Which of 12 crystals that contain arsenic has a maximum zone-centre phonon frequency without LO shift of 397 cm⁻¹ within 10 cm⁻¹? Candidates calculated in turn with GFN1-xTB using tblite 0.8.0.

From earlier calculations, mean nearest-neighbour distance is already available for each candidate:

```
candidate    structure  mean nearest-neighbour distance (Å)
Al4As3P          P-43m                               2.3888
In6AsP5           Pmm2                               2.5859
Al4SbAs2P         Amm2                               2.3960
Ga2InAs3          P3m1                               2.4821
Ga2InAsP2         Imm2                               2.4564
Ga4SbAsP2         Pmm2                               2.4792
Al3BAs2P2         Pmm2                               2.2848
B4AsN3           P-43m                               1.6913
Al4In3As3P4        R3m                               2.4313
In7BAs8           Pmm2                               2.4734
AlGa2InAs4       P-4m2                               2.4695
AlGa2As2P         Imm2                               2.4133
```

Among crystals that contain arsenic, those with a larger mean nearest-neighbour distance have mostly had a lower maximum zone-centre phonon frequency without LO shift in earlier results, so the search uses mean nearest-neighbour distance as a guide. First candidate: Al3BAs2P2. Maximum zone-centre phonon frequency without LO shift: 564 cm⁻¹. Too high, so the search moves to a larger mean nearest-neighbour distance. AlGa2InAs4, with 2.4695 Å, gives 329 cm⁻¹. Linear estimate puts the mean nearest-neighbour distance at about 2.4161 Å, so AlGa2As2P (2.4133 Å) is next. It gives 379 cm⁻¹. Linear estimate: mean nearest-neighbour distance about 2.3931 Å. Closest remaining candidate Al4SbAs2P (2.3960 Å): 394 cm⁻¹. This crystal fits. No further candidates checked.